Using SevenNet-0 in SevenNet, we searched for the pressure giving a mean nearest-neighbour distance of 2.947 Å for Au2Bi (P6_3/mmc), to within 0.001 Å. Runs were possible only at 0, 0.5, 1 and 1.5 GPa.

Starting at 0 GPa, we obtained 2.964 Å.

The result so far was too high. It is known that pressure usually brings the atoms closer together, so 0.5 GPa was chosen next and gave 2.958 Å.

A linear estimate from the last two runs put the target near 1.42 GPa, so we ran at 1.5 GPa, the closest setting available. It gave 2.946 Å.

That result lay close enough to the target of 2.947 Å, so no further runs were made.